This brief looks among 9 antimony-doped crystals for one with a change in volume per atom of 0.41 %, with a tolerance of 0.10 %. Runs use PET-MAD-S 1.6+D3(BJ) in UPET 0.3.1, one candidate at a time. For each candidate, the distance to the site's neighbours is already known from earlier calculations:

| candidate | crystal structure | defect | mean distance to neighbours (Å) |
|---|---|---|---|
| CoAsS | P2_13 | Sb-doped, cell of 24 atoms | 2.4207 |
| BiTe | P-3m1 | Sb-doped, cell of 36 atoms | 3.1213 |
| Mo4Se5S3 | P3m1 | Sb-doped, cell of 36 atoms | 2.7603 |
| MoTeS | P-3m1 | Sb-doped, cell of 24 atoms | 2.7624 |
| MgZnO2 | Amm2 | Sb-doped, cell of 24 atoms | 2.2759 |
| Sn3Se4S2 | Cm | Sb-doped, cell of 27 atoms | 2.9186 |
| CdHgSeS | R3m | Sb-doped, −3% biaxial strain in the (0001) plane, cell of 28 atoms | 2.6921 |
| YScPt2Bi2 | P-4m2 | Sb-doped, cell of 24 atoms | 2.7231 |
| Bi2Te2S | R-3m | Sb-doped, cell of 35 atoms | 2.9804 |

I rely on a trend from earlier results for antimony-doped crystals: those whose distance to the site's neighbours is larger mostly have a change in volume per atom that is smaller.

The search begins with Sb-doped MgZnO2, with a change in volume per atom of 7.07 %. Too high. I pick Sb-doped Bi2Te2S, with a larger distance to the site's neighbours of 2.9804 Å, and get -0.22 %. The linear estimate from the last two runs is a distance to the site's neighbours near 2.9195 Å. The closest remaining candidate is Sb-doped Sn3Se4S2, at 2.9186 Å. It gives 0.41 %. The result is close enough to 0.41 %. I take this crystal as the answer.